The search determines the strain along [100] under uniaxial stress at which the mean nearest-neighbour distance of SiGe5 (Imm2) reaches 2.3783 Å to within 0.0008 Å, using LDA calculations in CP2K. The computed data cover only the settings -3, -2, -1 and 0 %.

A first calculation at 0 % yields 2.3887 Å. With the current value too high, the search moves to −2 %, because stretching a crystal usually moves its atoms apart. This setting gives 2.3781 Å. This is within the tolerance of the target, and the search ends. The exact target of 2.3783 Å corresponds, by interpolation, to about −1.96 %.